A lattice parameter a of 5.43 Å, within 0.04 Å, was sought for ZnTe (zinc blende) by varying the share of Te replaced by S. All runs were performed with PBE in Quantum ESPRESSO. Results can be obtained at 0, 25, 50, 75 and 100 %, and at no other settings.

The calculation at 0 %, the first of the series, gave 6.18 Å. Since the first run, at the outermost setting, gave too high a value, only one direction was left open. Accordingly, 50 % was examined next, and 5.81 Å was obtained. The last step went in the right direction but not far enough, so the next run was made further on, at 75 %. It gave 5.63 Å. The change was in the correct direction but insufficient. A run at 100 %, further along, gave 5.44 Å. With this, the target was reached to within the tolerance after four runs in total.

The calculations described above are collected in the table that follows, in the order in which they were made.

<table>
<tr><th>share replaced (%)</th><th>a (Å)</th></tr>
<tr><td>0</td><td>6.18</td></tr>
<tr><td>50</td><td>5.81</td></tr>
<tr><td>75</td><td>5.63</td></tr>
<tr><td>100</td><td>5.44</td></tr>
</table>